**Matching a wanted band gap among crystals that contain gallium**

The search covers 9 crystals that contain gallium, looking for one with a band gap of 2.7 eV, within 0.2 eV. Each candidate is calculated separately with r2SCANh in VASP. All geometries had first been relaxed with PBEsol, a different method from the one used here. The mean atomic mass of every candidate is already known and listed below.

| candidate | mean atomic mass (u) |
|---|---|
| Ga3AlAs4 (Pm) | 67.0 |
| Al2GaSb2As (P3m1) | 73.7 |
| Ga2InSb3 (R3) | 103.3 |
| InGaZnO4 (R3m) | 44.8 |
| AlGaO3 (C2/m) | 28.9 |
| GaInSb2 (P3m1) | 107.0 |
| ScGa2InO6 (R3) | 39.5 |
| ScAlGa2O6 (R3) | 30.7 |
| GaIn3Sb4 (P-43m) | 112.7 |

The search is guided by earlier results for crystals that contain gallium, in which a higher mean atomic mass usually came with a smaller band gap.

The search starts with GaInSb2, whose band gap turns out to be 0.2 eV.

The value falls short, which calls for a lower mean atomic mass. Next comes Ga3AlAs4, with 67.0 u, and it yields 1.6 eV.

The last two results, taken along a straight line, suggest a mean atomic mass of about 35.6 u. Among the remaining candidates, ScGa2InO6 with 39.5 u lies closest. Its result is 4.3 eV.

The value is above the target, so the next choice is InGaZnO4, with a higher mean atomic mass of 44.8 u, and it gives 2.6 eV.

This is the crystal the search was looking for, found after four runs.